Which of 12 crystals of three elements has a minimum direct gap of 1.919 eV, within 0.100 eV? Calculations with r2SCAN in VASP answer this, one candidate at a time. Before these calculations were made, the structures had been relaxed with a different method, PBE.

Each candidate's mean atomic mass is known beforehand, as the following table shows.

| candidate | structure | mean atomic mass (u) |
|---|---|---|
| TaSbO5 | Cmcm | 54.7 |
| AgSbO3 | R-3 | 55.5 |
| Ga3InN4 | P-6m2 | 47.5 |
| ZnCd2Te3 | P6_3mc | 112.2 |
| Na2Si2O5 | P4/mmm | 20.2 |
| Cd5HgTe6 | P3m1 | 127.4 |
| GaAl3N4 | R-3m | 25.8 |
| InBiO3 | Pnma | 74.4 |
| Ba3Nb2O8 | R-3m | 55.8 |
| AlGaS3 | C2/m | 38.6 |
| GeSnO4 | P2/c | 42.6 |
| HfSnS4 | I4_1/a | 70.9 |

Earlier results for crystals of three elements show that those with a higher mean atomic mass mostly have a smaller minimum direct gap. This guides the choice among the candidates.

For the first candidate, HfSnS4, the minimum direct gap is found to be 0.786 eV.

Since the result falls short of the target, we turn to a lower mean atomic mass and take Ga3InN4, with 47.5 u, which gives 1.112 eV.

Being too low, this points towards a lower mean atomic mass. The candidate AlGaS3, with a mean atomic mass of 38.6 u, gives 1.969 eV.

At 1.969 eV, the result for AlGaS3 falls within the tolerance, and no further candidates need to be calculated.